This entry determines, by calculations with r2SCAN in the unnamed code, the biaxial strain in the plane normal to [111] that brings the volume per atom of BAs (zinc blende) to 14.09 Å³ within 0.03 Å³. The available runs are limited to the settings 0, +0.42, +0.83, +1.67 and +2.5 %.

The initial run is made at +2.5 % and gives 14.31 Å³.

The search has so far produced a value that is too high. Because stretching a crystal usually gives it more volume, it proceeds to +1.67 %, where the result is 14.10 Å³.

That result lies within the tolerance, and the search is complete.